A search of crystals that contain silicon for a specified minimum direct gap

Using LDA in GPAW 26.7.0, the minimum direct gap is calculated for one candidate after another, in order to find which of 15 crystals that contain silicon reaches 2.59 eV within 0.20 eV. All calculations use crystal structures that had previously been relaxed with PBE.

The candidates are listed below together with their known mean atomic mass.

```
candidate          mean atomic mass (u)
Hf5SiN8 (I-4)                      73.8
Si3Ge (Pmma)                       39.2
TiSiO4 (Pnc2)                      23.3
HfSiGeN4 (Pm)                      47.9
Si3SnO8 (P-4)                      27.6
ScNbSi2O8 (I-4m2)                  26.8
SiO2 (Pna2_1)                      20.0
LaScSi2O7 (C2)                     32.0
Hf2SiSnO8 (I-4m2)                  52.6
Sr6SiGeO2 (Imm2)                   65.8
SiGe5N8 (I-4)                      35.9
Si11Ge (Cm)                        31.8
SnSiO4 (C222_1)                    35.1
SiSn3O8 (Cmmm)                     42.7
HfSi2O6 (C2)                       36.7
```

Among crystals that contain silicon, the minimum direct gap has in earlier results mostly fallen as the mean atomic mass rises, and the search is guided accordingly.

The first crystal calculated is Si3SnO8, with a result of 3.93 eV. To lower the result, the search moves to a higher mean atomic mass: Si3Ge, with 39.2 u, gives 0.49 eV. A straight line through the last two results puts the target at a mean atomic mass of about 32.1 u. Of the crystals left, LaScSi2O7 comes nearest, with 32.0 u. It gives 4.66 eV. The last two results suggest, by a linear estimate, a mean atomic mass of about 35.6 u. SiGe5N8 is closest among those left, at 35.9 u. It yields 1.98 eV. The last two results, joined by a straight line, point to a mean atomic mass of about 35.0 u. The nearest candidate left is SnSiO4 (35.1 u), which gives 2.79 eV. This crystal therefore satisfies the condition, and the search ends after five runs.